Finding a crystal with the required elastic constant C13 among crystals of space group P-62m

We seek, among 13 crystals of space group P-62m, one with an elastic constant C13 of 66.8 GPa (tolerance 6.0 GPa). Candidates are calculated one by one with SevenNet-0 in SevenNet. The following table lists the volume per atom for each candidate, taken from earlier calculations.

| candidate | volume per atom (Å³) |
|---|---|
| Ru6Si2B | 12.524 |
| Zr3Co3Si2Ge | 15.191 |
| Co3W3Si2Ge | 13.051 |
| ZnGaAu | 17.629 |
| ZnCuSi | 14.481 |
| Hf3Co3Si2Ge | 14.767 |
| NiPdGe | 13.786 |
| BaLiBi | 35.387 |
| LaFeGe | 20.728 |
| TiMoSi | 15.159 |
| ZnNiAg | 14.477 |
| Zr10Al3Sn3 | 22.192 |
| Ti3Co3Si2Ge | 13.313 |

Earlier results suggest that, for crystals of space group P-62m, a larger volume per atom usually comes with a lower elastic constant C13, so we choose accordingly.

First, LaFeGe: 56.7 GPa.

Too low. We therefore take ZnGaAu, whose volume per atom is smaller (17.629 Å³), and obtain 65.0 GPa.

This crystal therefore meets the requirement, which ends the search.